Goal: a lattice parameter a of 5.5928 Å (tolerance 0.0020 Å) for ZnSiAs2 (I-42d), by adjusting the pressure. Method: r2SCAN in the unnamed code. My runs are restricted to a fixed set of settings, namely 0, 0.5, 1, 1.5 and 2 GPa.

The first run, at 0 GPa, gave 5.6056 Å. At this point the result is too high. I know that pressure usually shortens the lattice parameters, so the next setting to try is 1 GPa. It gave 5.5821 Å.

The linear estimate from the two latest runs is 0.54 GPa. Taking the nearest setting, 0.5 GPa, I obtained 5.5937 Å. The result lies within the tolerance of the target, so no further runs are needed.

All of the runs above are summarized in the following table, in chronological order.

| pressure (GPa) | a (Å) |
|---|---|
| 0 | 5.6056 |
| 1 | 5.5821 |
| 0.5 | 5.5937 |